Search for a specified work function in films that contain sulfur

This section identifies which of 16 films that contain sulfur reaches a work function of 4.317 eV to within 0.100 eV. Each candidate is calculated in turn with PBEsol in VASP. The mean nearest-neighbour distance of each candidate is known from earlier calculations and is listed below.

| candidate | crystal structure | film | mean nearest-neighbour distance (Å) |
|---|---|---|---|
| TaSnS2(11-20) | P6_3/mmc | 8.2 Å | 2.50 |
| RuS2(100) | Pnnm | 9.0 Å | 2.19 |
| Cr2SO3(100) | – | 9 Å, S at the surface | 1.89 |
| ZrSiS(100) | P4/nmm | 8.8 Å | 2.55 |
| Pt6Te5S(010) | Cm | 5.8 Å | 2.51 |
| Ni3S2(10-11) | R32 | 12.0 Å | 2.20 |
| ScS(110) | rock salt | 10.9 Å | 2.52 |
| Ir5S2O8(100) | – | 11 Å, S at the surface | 1.99 |
| NiPt2Te2S(100) | – | 8 Å, S at the surface | 2.43 |
| OsSnS(100) | Pmn2_1 | 4.6 Å | 2.38 |
| YTi2S4I(101) | P4/mmm | 12.4 Å | 2.40 |
| LaS(001) | rock salt | 11.6 Å | 2.83 |
| AgS(010) | C2/c | 6.4 Å | 2.46 |
| EuS(001) | rock salt | 11.4 Å | 2.82 |
| NaCu4S4(11-20) | P-3m1 | 7.5 Å | 2.24 |
| VS(001) | Pnma | 11.4 Å | 2.27 |

Among films that contain sulfur, a larger mean nearest-neighbour distance mostly goes with a smaller work function, according to earlier results. The search uses this trend.

1. The first candidate is Ir5S2O8(100), with a calculated work function of 5.348 eV.
2. Since the result exceeds the target, the next candidate has a larger mean nearest-neighbour distance. This is VS(001) (2.27 Å), which gives 4.525 eV.
3. From the last two results, a linear estimate suggests a mean nearest-neighbour distance of about 2.34 Å. Among the remaining crystals, OsSnS(100) (2.38 Å) is closest, and its value is 4.370 eV.

The search is thus complete after three runs, with this crystal as the result.